The aim of this search is the biaxial strain in the (001) plane that brings the c-axis Drude plasma energy of ScAs (rock salt) to 3.096 eV within 0.006 eV. All runs use PBEsol in the unnamed code. I can only run calculations at the following settings: -2, -1, +1 and +2 %.

I started at -1 %, which gives 3.191 eV. The value is too high so far. With only one point the direction is unknown, so next I calculated at +2 % and got 3.075 eV. Fitting a line to the last two runs puts the target at about +1.5 %, so I went to +1 % as the nearest setting. It gives 3.093 eV. With that, the target of 3.096 eV is met within the tolerance, after three runs in total.